### A search over pressure for a given density in SrZn2P2 (P-3m1)

The aim here is a density of 4.8 g/cm³ for SrZn2P2 (P-3m1), accurate to 0.1 g/cm³, and the setting to vary is the pressure. All runs use vdW-DF-C09 in SIESTA. We should keep in mind that runs can only be made at the following settings: 0, 3, 6 and 12 GPa.

At 0 GPa, the starting point, the result is 4.6 g/cm³.

The value so far is too low. Since pressure raises the density, the next setting should lie on the side this indicates, and so we take 3 GPa, which gives 4.8 g/cm³. That lies within the tolerance of the target, so the search ends here.